This section describes a search for the pressure that brings the density of YScTi2O6 (P3m1) to 4.895 g/cm³, within 0.009 g/cm³. All runs use SevenNet-0 in SevenNet. Runs can be carried out at 0, 1.5, 3, 4.5 and 6 GPa only.

At 0 GPa, the starting point, the calculation returns 4.746 g/cm³. The present value is too low. As pressure raises the density, the appropriate next setting is 3 GPa. The calculation at this setting gives 4.846 g/cm³. A straight line through the last two runs reaches the target at about 4.5 GPa. The nearest available setting is 4.5 GPa, which gives 4.892 g/cm³. This value agrees with the target of 4.895 g/cm³ within the tolerance, so no further run is required.